Searching crystals that contain indium for a target band gap

Which of 11 crystals that contain indium reaches a band gap of 2.515 eV, within 0.100 eV? We answer by computing candidates in turn with HSE06 in the unnamed plane-wave code. We used structures relaxed previously with r2SCAN. Each candidate is listed with its known mean atomic mass.

| candidate | structure | mean atomic mass (u) |
|---|---|---|
| AlIn4P5 | R3m | 64 |
| In4SbAs2P | R3m | 95 |
| In2PN | R3m | 69 |
| GaIn2As3 | I-4m2 | 87 |
| In3AsP2 | I-4m2 | 80 |
| LiInS2 | I-42d | 46 |
| In2Cu3Ag | P3m1 | 88 |
| AgInTe2 | R3m | 119 |
| MnIn2F4 | I4/mmm | 52 |
| In2Ni3Au | P6/mmm | 100 |
| In2O3 | R3m | 56 |

Among crystals that contain indium, those with a higher mean atomic mass mostly have a smaller band gap, according to earlier results. The search uses this trend.

1. The search begins with GaIn2As3. Its band gap is 0.500 eV.
2. The value lies below the target, so we move to a lower mean atomic mass. LiInS2 has 46 u and gives 3.275 eV.
3. The last two results define a straight line. It meets the target at a mean atomic mass of roughly 57 u. We take In2O3 (56 u), the nearest candidate left, and obtain 2.027 eV.
4. We draw a straight line through the last two results. It places the target near a mean atomic mass of 52 u. The nearest remaining candidate, MnIn2F4 at 52 u, gives 2.499 eV.

This crystal is therefore the one sought, and the search ends.